# Finding a wanted Debye temperature among crystals with the rock-salt structure

This search asks which of 9 crystals with the rock-salt structure has a Debye temperature of 375.7 K to within 20.0 K. Candidates are calculated one by one with PBE, using the unnamed code.

From earlier calculations, the candidates have the following mean nearest-neighbour distances.

```
candidate  mean nearest-neighbour distance (Å)
SnAs                                      2.90
VN                                        2.06
InP                                       2.77
MnS                                       2.54
RbF                                       2.87
HfN                                       2.27
HfC                                       2.33
CrN                                       2.07
NbC                                       2.24
```

Earlier work on crystals with the rock-salt structure shows that their Debye temperatures mostly fall as their mean nearest-neighbour distances grow, so the mean nearest-neighbour distance of a candidate is a fair guide to its Debye temperature.

The search begins with NbC. Its calculated Debye temperature is 750.4 K.

Since the value is too high, we move to InP, which has a larger mean nearest-neighbour distance (2.77 Å). The result is 301.5 K.

This is too low, so we go to a crystal with a smaller mean nearest-neighbour distance: MnS, whose mean nearest-neighbour distance is 2.54 Å. It gives 389.2 K.

The search ends here, since this crystal is the one sought.